Using PBEsol in GPAW, the lattice parameter a of Ca3H2I4 (I4/mmm) is calculated at several values of the pressure until it comes to 8.6599 Å, within 0.0300 Å. Possible runs are restricted to the settings 0, 1.5, 3 and 6 GPa.

The first run, at 0 GPa, gives 8.9280 Å. So far the result is too high. From physics we know that pressure usually shortens the lattice parameters. Following that, the next run is at 3 GPa, which gives 8.4896 Å.

From the last two results, a straight line meets the target at roughly 1.8 GPa. The run at 1.5 GPa, the closest available, gives 8.6712 Å. The result falls within the tolerance. No further runs are needed.

For reference, here are the runs described above, listed in the order they were done.

```
pressure (GPa)	a (Å)
0	8.9280
3	8.4896
1.5	8.6712
```